A screen of crystals of four elements for a chosen elastic constant C33

We have 14 crystals of four elements. We want one whose elastic constant C33 is 42.9 GPa, give or take 10.0 GPa. The elastic constant C33 comes from PBEsol calculations in VASP, one crystal after another.

Earlier calculations give the mean nearest-neighbour distance of each candidate:

| candidate | structure | mean nearest-neighbour distance (Å) |
|---|---|---|
| Al2GaInO6 | P-3m1 | 1.92 |
| InBPN | P3m1 | 1.82 |
| SrMnWO6 | P312 | 1.97 |
| KLaHfO4 | P4/nmm | 2.16 |
| Sr2ZrTiO6 | P4/mmm | 2.14 |
| Na2Mg2CS | P4mm | 2.44 |
| NaLaSn2O6 | P4/mmm | 2.18 |
| CaMgZnO3 | P3m1 | 2.01 |
| CaCu2SnSe4 | I-42m | 2.49 |
| Ca3Ag3As2P | P-62m | 2.78 |
| RbBa2PCl2 | P-6m2 | 3.21 |
| Al3NiRhIr | P4mm | 2.54 |
| RbGe2AsBr2 | P-6m2 | 2.96 |
| CaLi4Se2I2 | P4/mmm | 2.64 |

Earlier results for crystals of four elements give a useful rule. A larger mean nearest-neighbour distance mostly comes with a lower elastic constant C33. So the mean nearest-neighbour distance guides the choice.

First candidate: CaCu2SnSe4. Result: 55.5 GPa. The result is above the target. Next: a crystal with a larger mean nearest-neighbour distance, namely CaLi4Se2I2 (2.64 Å). Result: 36.2 GPa. This is the crystal we wanted. It took two runs.